## Finding the biaxial strain in the (0001) plane that gives AlN (wurtzite) a chosen volume per atom

This search looks for the biaxial strain in the (0001) plane that gives AlN (wurtzite) a volume per atom of 10.61 Å³. The tolerance is 0.03 Å³. Each run uses PET-MAD-S 1.6 in UPET. Settings are fixed in advance. They are 0, +1.2, +2.4 and +3.6 %, and runs are possible at these only.

The opening run uses +3.6 %. It yields 10.92 Å³. So far the result is too high. Since stretching a crystal usually gives it more volume, the search moves to +2.4 %. That run gives 10.76 Å³. The last two runs suggest, on a straight line, a setting of about +1.3 %. The nearest available one is +1.2 %. At +1.2 %, the value is 10.59 Å³. This is within the tolerance. The search ends.